Finding a crystal with a given density of states near the Fermi level among crystals that contain hafnium

Which of 8 crystals that contain hafnium has a density of states near the Fermi level of 0.33 states/eV per atom, within 0.01 states/eV per atom? Calculations in SIESTA 5.4.2 with PBEsol answer this, one candidate after another.

The following table lists the volume per atom of the candidates. Each value is taken from earlier calculations.

| candidate | volume per atom (Å³) |
|---|---|
| HfMoN2 (Pmmn) | 10.55 |
| ZrHfCN (R3m) | 12.11 |
| HfTiSiGe (Pm) | 16.32 |
| HfB2 (P6/mmm) | 9.76 |
| HfInFeCo (F-43m) | 14.53 |
| ZrHfNi4Si4 (Cmmm) | 13.38 |
| HfNbPb2O6 (P4/mmm) | 13.57 |
| Hf2NiPtSi4 (Pm) | 14.62 |

Earlier results for crystals that contain hafnium show a pattern. Those with a larger volume per atom mostly have a higher density of states near the Fermi level. This guides our choice among them.

First, HfB2 is calculated. Its density of states near the Fermi level is 0.10 states/eV per atom. This result is too low. A crystal with a larger volume per atom is tried next. That is HfNbPb2O6, with a volume per atom of 13.57 Å³. It gives 0.33 states/eV per atom. This value is close enough to 0.33 states/eV per atom. The search is complete after two runs.